Finding the thickness of a hydrogen-capped film with (110) faces that gives GeSiC2 (I-42d) its target band gap

At which thickness of a hydrogen-capped film with (110) faces does the band gap of GeSiC2 (I-42d) hit 2.06 eV, within 0.03 eV? We find out by running PBE calculations in GPAW. The choice is restricted to the settings we can actually run, which are 6.4, 7.9, 9.5 and 11.1 Å.

We start at 7.9 Å and get 2.28 eV. Too high so far. One run is not enough to know which way to go, so a second one at 9.5 Å follows, giving 2.17 eV. We are heading the right way, just not far enough yet. At 11.1 Å the result is 2.05 eV. That is inside the tolerance, so the search stops here after three runs.